This section looks for the biaxial strain in the (111) plane at which the band gap of K2Sn2O3 (I2_13) is 1.15 eV, within 0.01 eV. All runs use PBEsol in VASP. Calculations can be carried out only at the following settings: -0.8, 0, +0.8 and +1.6 %.

At 0 %, the first run gives 1.07 eV.
A second run at +0.8 % is needed, as the value is too low and one point does not show the direction. It gives 1.11 eV.
Drawing a straight line through the last two results points to about +1.60 %. At +1.6 %, the nearest setting available, the result is 1.15 eV.
This is within the tolerance of the target, and the search ends.